# Locating a crystal of specified density among crystals that contain calcium

The 11 crystals that contain calcium considered here are calculated one at a time with PET-MAD-S 1.6 in UPET, until one gives a density of 7.79 g/cm³ within 0.20 g/cm³. The known mean atomic masses of the candidates are as follows.

| candidate | structure | mean atomic mass (u) |
|---|---|---|
| CaZnF4 | I4_1/a | 30.2 |
| CaZrIn10Rh2 | Pmmm | 106.1 |
| Ca4As2O | I4/mmm | 46.6 |
| CaMgF4 | Cmmm | 23.4 |
| CaTiO3 | I4/mcm | 27.2 |
| Ca4Li2CdHg | R-3m | 60.9 |
| CaCuAuSn2 | P2/m | 107.6 |
| CaLiAlF6 | P-31c | 20.9 |
| Ca2InAg | Amm2 | 75.7 |
| SrCaSi | Pnma | 51.9 |
| Ca4AsPI2 | C2/m | 65.0 |

For crystals that contain calcium, earlier calculations indicate that the density is mostly higher where the mean atomic mass is higher. The selection of candidates follows this trend.

1. Ca4As2O is taken first. Its density is 3.43 g/cm³.
2. The value lies below the target, so CaCuAuSn2, whose mean atomic mass of 107.6 u is higher, is calculated next, giving 7.81 g/cm³.

The result falls within the tolerance of the target, so this is the crystal being sought.